### Finding a crystal of a chosen density among crystals of space group P2_1 that contain oxygen

The 8 candidates are crystals of space group P2_1 that contain oxygen, and the aim is a density of 8.7 g/cm³ within 0.2 g/cm³. Calculations use r2SCAN in GPAW, one candidate per run. Known in advance for all candidates is the mean atomic mass, given in the following table.

```
candidate  mean atomic mass (u)
ZrTiO4                    33.85
SiGeO4                    27.45
ZrHfO4                    55.62
HfWO4                     71.05
SiCO4                     17.35
YNbO4                     40.97
ZrGeO4                    37.98
HfMoO4                    56.41
```

Previous results for crystals of space group P2_1 that contain oxygen indicate that a higher mean atomic mass mostly comes with a higher density. Candidates were chosen with this in mind. ZrGeO4 is calculated first. Its density comes out as 6.0 g/cm³. Since the last value falls short of the target, a candidate with a higher mean atomic mass is chosen. ZrHfO4 (55.62 u) gives 7.9 g/cm³. Below target, so the next candidate has a higher mean atomic mass: HfMoO4 at 56.41 u, giving 8.6 g/cm³. With this, a crystal matching the target of 8.7 g/cm³ is identified. The search ends here.